Change in volume per atom of SiC (zinc blende) as a function of pressure

At what pressure does the change in volume per atom of SiC (zinc blende) reach -4.31 %, within 0.20 %? Calculations with PET-MAD-S 1.6 in UPET are used to answer this. Calculations are available only at 2.5, 5, 7.5 and 10 GPa.

We start at 5 GPa, which gives -2.32 %. This lies above the target, and the direction is not yet known. The second run, at 7.5 GPa, gives -3.38 %. A straight line through the two latest runs meets the target at roughly 9.7 GPa. The next run is therefore at 10 GPa, the nearest available setting, giving -4.40 %. The target value -4.31 % is reached within the tolerance, which ends the search.